A target volume per atom among crystals of space group Pc

The task: find, among 12 crystals of space group Pc, a crystal whose volume per atom is 22.36 Å³ within 1.00 Å³. We run PBE in GPAW, one candidate at a time.

This table gives the known mean atomic mass for every candidate.

```
candidate	mean atomic mass (u)
Zn2SiGeN4	35.9
Al4As3P	45.5
ScAlGa2As4	63.9
HfTa2NbV2C4	78.3
GaAgSeS	72.2
ZrGeO4	38.0
HfTiO4	48.4
CsRbI8	123.4
TaNbP2	84.0
Nb2AsP	72.9
CsRbBr8	85.8
CsRbCl8	50.2
```

In earlier results for crystals of space group Pc, the volume per atom was mostly larger where the mean atomic mass was higher. This tells us which candidate to try next.

First up is CsRbI8, which gives 51.98 Å³. Too high. We move to a lower mean atomic mass and take ScAlGa2As4, with 63.9 u, which gives 25.17 Å³. From the last two results, a straight line gives a mean atomic mass of about 57.7 u. Closest among the rest is CsRbCl8 at 50.2 u, which gives 34.10 Å³. That run for CsRbCl8 moved away from the target. Mean atomic mass does not settle it by itself, and we carry on. Since that is too high, we choose Zn2SiGeN4, with a lower mean atomic mass of 35.9 u, and obtain 11.17 Å³. Drawing a line through the last two points, the target sits near a mean atomic mass of 42.9 u. Al4As3P comes closest with 45.5 u and gives 22.88 Å³. The search stops with this crystal, since it is the one we were looking for.